Which of the crystals that contain manganese has the transverse speed of sound we want?

I look among 10 crystals that contain manganese for one with a transverse speed of sound of 2.731 km/s, within 0.040 km/s. Each candidate is calculated separately with SevenNet-l3i5 in SevenNet.

For each candidate, the mean nearest-neighbour distance is known from earlier work, and I collect the values in the following table.

| candidate | structure | mean nearest-neighbour distance (Å) |
|---|---|---|
| Lu2Mn2O7 | Fd-3m | 1.99 |
| MnFePd6 | Fm-3m | 2.76 |
| MnCrSe2 | P4/mmm | 2.67 |
| CaMnTe2 | C2/m | 3.03 |
| MnNiP2 | P-3m1 | 2.32 |
| Mn3Co2Pt5 | P2/m | 2.63 |
| Mn8Ru4Si3Ge | P-43m | 2.51 |
| Ti2MnFe | P4/mmm | 2.57 |
| HfMnO3 | R3c | 2.07 |
| MnZn2Cu | P4/mmm | 2.64 |

For crystals that contain manganese, a larger mean nearest-neighbour distance has mostly gone with a lower transverse speed of sound in earlier results, and this guides my choice.

The first candidate is Mn8Ru4Si3Ge, and its transverse speed of sound comes out as 2.240 km/s.

This is too low, so I take a crystal with a smaller mean nearest-neighbour distance next: MnNiP2, whose mean nearest-neighbour distance is 2.32 Å. It gives 2.708 km/s.

With this result I have found the crystal I was looking for.